The search described here concerns the share of Zr replaced by Zn at which the lattice parameter a of ZrCu (CsCl type) attains 4.165 Å, allowing a deviation of 0.020 Å. It relies on calculations with PBEsol, run in VASP 6.6.1. Only the settings 0, 33.3, 66.7 and 100 % are accessible to calculation.

At 100 %, the first run produces a value of 4.115 Å. At the limit of the range the value obtained was lower than required. The search therefore moves inward to 33.3 %, for which the calculation gives 4.417 Å. With the target bracketed by the runs at 33.3 % and 100 %, an intermediate setting of 66.7 % is tried, giving 4.157 Å. The target is thereby reached within the tolerance, and the search closes after three runs. An interpolation between the runs indicates that exactly 4.165 Å corresponds to about 65.7 %.